The aim is to identify, among 12 point defects in crystals that contain gold, one whose change in volume per atom equals -1.48 % within 0.03 %. Each candidate is calculated separately in LAMMPS using EAM.

Previous calculations give the following values of the distance to the site's neighbours for the candidates.

```json
[
  {"candidate": "Au2Pb", "crystal structure": "cubic Laves", "defect": "Ag-doped, cell of 24 atoms", "mean distance to neighbours (Å)": 2.880},
  {"candidate": "Ag6Au7", "crystal structure": "R-3m", "defect": "Pb-doped, cell of 52 atoms", "mean distance to neighbours (Å)": 3.212},
  {"candidate": "Au", "crystal structure": "bcc", "defect": "Cu-doped, cell of 32 atoms", "mean distance to neighbours (Å)": 2.694},
  {"candidate": "CuAu4", "crystal structure": "R-3m", "defect": "Pt-doped, cell of 35 atoms", "mean distance to neighbours (Å)": 2.844},
  {"candidate": "NiAgAuPd", "crystal structure": "Cm", "defect": "11.1% Cu", "mean distance to neighbours (Å)": 2.744},
  {"candidate": "AgAu", "crystal structure": "R-3m", "defect": "Cu-doped, cell of 32 atoms", "mean distance to neighbours (Å)": 2.831},
  {"candidate": "AgAu7", "crystal structure": "Fm-3m", "defect": "Pd-doped, cell of 32 atoms", "mean distance to neighbours (Å)": 2.863},
  {"candidate": "Cu3Ag3Au2", "crystal structure": "P4mm", "defect": "Pt-doped, cell of 32 atoms", "mean distance to neighbours (Å)": 2.729},
  {"candidate": "TiAu4", "crystal structure": "I4/m", "defect": "Ag-doped, cell of 30 atoms", "mean distance to neighbours (Å)": 2.919},
  {"candidate": "FeAuPd6", "crystal structure": "P4/mmm", "defect": "Pt-doped, cell of 32 atoms", "mean distance to neighbours (Å)": 2.751},
  {"candidate": "CuAu2", "crystal structure": "P-3m1", "defect": "Ni-doped, cell of 27 atoms", "mean distance to neighbours (Å)": 2.756},
  {"candidate": "Au3Pt", "crystal structure": "Cu3Au type", "defect": "Ni-doped, cell of 32 atoms", "mean distance to neighbours (Å)": 2.827}
]
```

The search is guided by earlier results for point defects in crystals that contain gold: in these, a larger distance to the site's neighbours is mostly accompanied by a larger change in volume per atom.

Calculated first, Pd-doped AgAu7 gives a change in volume per atom of -0.42 %. With the value too high, Pt-doped Cu3Ag3Au2 is chosen next for its smaller distance to the site's neighbours of 2.729 Å. The calculation returns -0.74 %. That is too high, so the next candidate has a smaller distance to the site's neighbours: Cu-doped Au, at 2.694 Å. It gives -1.47 %. With this result inside the tolerance, the crystal sought has been found after three runs.